For 12 crystals that contain oxygen, the mean nearest-neighbour distance is not yet known. The crystal that reaches 1.99 Å, within 0.02 Å, is located by calculating the candidates successively with PBEsol in SIESTA.

Known in advance for all candidates is the mean atomic mass, as listed here:

```
candidate  structure  mean atomic mass (u)
ZnSn2O3         C2/m                    58
ScAl3O6           Cm                    22
VGaO4           Cmmm                    31
BaNiSeO         Cmcm                    73
Zr3HfO8           Cm                    48
Hf3WO8            P1                    71
BaSrMo2O6     P4/mmm                    51
Ca3SnO         Pm-3m                    51
BaTiO3          P4mm                    47
HfGe3O8        P-42m                    44
ZrSi3O8         P2/m                    25
BaCuPbO4        I4mm                    67
```

Within crystals that contain oxygen, earlier calculations show that a larger mean nearest-neighbour distance mostly accompanies a higher mean atomic mass. Candidates are chosen with this in mind. The first candidate is Hf3WO8, for which the mean nearest-neighbour distance comes out as 2.05 Å. Since the value is too high, BaCuPbO4 is calculated next, its mean atomic mass (67 u) being lower. The result is 2.12 Å. The result for BaCuPbO4 moved away from the target, contrary to the rule of thumb. The mean atomic mass is therefore not the only factor, and the search continues. As the result exceeds the target, the next candidate should have a lower mean atomic mass. ZnSn2O3, with 58 u, gives 2.10 Å. A lower mean atomic mass is called for, as the last value was too high. For Zr3HfO8, with a mean atomic mass of 48 u, the calculation gives 2.00 Å. Since this result is within the tolerance, the crystal in question is the one looked for.